To find the biaxial strain in the (0001) plane at which C (P6_3/mmc) attains a mean nearest-neighbour distance of 1.4035 Å, within 0.0030 Å, we performed a series of PBE+D2 calculations with ABINIT 10.8.3. Since runs are possible only at -1.2, 0, +1.2 and +2.4 %, the answer is restricted to these values.

The first calculation, at +1.2 %, gives 1.4388 Å.

It is known that stretching a crystal usually moves its atoms apart. As the current result was too high, this pointed to -1.2 % as the next setting, and the run there gave 1.4046 Å. This value lies within the tolerance, so the search was complete after two runs.